The volume per atom of MoS2 (P6_3/mmc) as a function of strain along [1-100] under uniaxial stress: locating a target value

This protocol describes a search for the strain along [1-100] under uniaxial stress at which the volume per atom of MoS2 (P6_3/mmc) equals 18.23 Å³ within 0.01 Å³. All runs use r2SCAN+D3(BJ)-ATM in the unnamed code. Each run must use one of the settings 0, +0.75, +1.5 and +2.25 %. Other settings are not available.

At 0 %, the first calculation gives 18.15 Å³.

Known from physics: stretching a crystal usually gives it more volume. With the current value too low, the search moves to +0.75 % and obtains 18.23 Å³.

With this, the target of 18.23 Å³ is met within the tolerance, and the search stops.